Here I look among 12 crystals of space group F-43m for one with a formation energy of -2.41 eV/atom within 0.10 eV/atom, calculating each candidate in turn with MACE-MPA-0 in MACE. From earlier calculations, the candidates have the following mean nearest-neighbour distances.

| candidate | mean nearest-neighbour distance (Å) |
|---|---|
| TiAlCuPt | 2.664 |
| BaNaHfBiO6 | 2.257 |
| NiCuRh4S8 | 2.278 |
| InAu4Sb | 2.988 |
| K2MgPbO4 | 2.404 |
| TiGeO4 | 1.759 |
| TaAlNiAg | 2.703 |
| KSrTaNbO6 | 2.188 |
| MnAgPtGe | 2.753 |
| RbKInCuCl6 | 2.753 |
| SrMgTaAlO6 | 2.074 |
| Ni2AuSn | 2.706 |

I choose using a trend from earlier results for crystals of space group F-43m: where the mean nearest-neighbour distance is larger, the formation energy is mostly higher as well.

1. For RbKInCuCl6, my first candidate, I obtain -1.43 eV/atom.
2. The value is too high, so the next candidate is NiCuRh4S8, with a smaller mean nearest-neighbour distance of 2.278 Å. It yields -0.46 eV/atom.
3. The value for NiCuRh4S8 moved the wrong way. The mean nearest-neighbour distance is clearly not the only thing that counts, and I continue. To bring the value down I need a smaller mean nearest-neighbour distance, so I calculate TiGeO4 (1.759 Å) and find -2.46 eV/atom.

This is the crystal I was looking for, found after three runs.